For MgZnCd2S4 (Cm), a band gap of 2.17 eV is wanted, within 0.03 eV. The thickness of a film with (010) faces that gives it is found from PBEsol calculations in VASP. The runs are limited to 4, 6, 8 and 10 Å.

The first run is made at 6 Å. It gives 2.45 eV.

Too high a value is obtained. One run does not show the direction. A second run is therefore made at 8 Å, with 2.34 eV.

The target is approached but not reached. A run further on, at 10 Å, gives 2.18 eV.

With this, the tolerance is met after three runs. No further runs are made.